Here I looked for the pressure that gives TiSnN2 (R-3m) a lattice parameter c of 17.0659 Å, allowing a deviation of 0.0200 Å. All runs used PBEsol in Quantum ESPRESSO. One thing to be aware of is that the setting cannot be varied freely. Runs are possible at 0, 5, 10 and 15 GPa and at no other values.

At 0 GPa, the starting point, the result is 17.4903 Å. The current result is too high, and pressure usually shortens the lattice parameters. Putting those two together, the next setting to try was 5 GPa. It gave 17.3386 Å. Drawing a straight line through the last two results puts the target at roughly 14.0 GPa. The closest setting I could use is 15 GPa, and it gives 17.0747 Å. That is close enough to 17.0659 Å, so no further runs were needed.